We search 10 point defects in crystals that contain selenium for one with a change in volume per atom of 2.74 %, within 0.30 %. Each candidate is calculated separately with PBE+D3(BJ) in GPAW.

The table lists the distance to the site's neighbours of each candidate from earlier calculations.

```
candidate   crystal structure                                                                defect  mean distance to neighbours (Å)
ZrHf3Se3S5                 Pm                                             I-doped, cell of 24 atoms                           2.9339
Ga2SeS                  P-6m2                                             I-doped, cell of 32 atoms                           2.8512
ZrHf2Se3S3               P3m1                                             Y-doped, cell of 36 atoms                           2.7191
PtSnSe4                 P-3m1                                            In-doped, cell of 24 atoms                           2.7335
PtSe2               CdI2 type  Bi-doped, +1.6% biaxial strain in the (0001) plane, cell of 27 atoms                           2.7204
Hf3Te2Se4               P-3m1                                            Br-doped, cell of 36 atoms                           2.7588
HfSe2               CdI2 type                                                                 25% P                           2.5899
Ga3Te2Se                   Cm                                                                25% As                           2.4751
ZrHfTe3Se                P3m1                                            Sb-doped, cell of 36 atoms                           2.8698
BiSe                    P-3m1                                            Pb-doped, cell of 36 atoms                           3.0408
```

Among point defects in crystals that contain selenium, distance to the site's neighbours and change in volume per atom mostly rise together: a larger distance to the site's neighbours tends to mean a larger change in volume per atom. This guides our choice.

The first candidate is Y-doped ZrHf2Se3S3. Its change in volume per atom comes out as 0.24 %. This is too low, so we pick a crystal with a larger distance to the site's neighbours: I-doped Ga2SeS, at 2.8512 Å. It gives 2.75 %. This is the crystal we wanted. We stop here.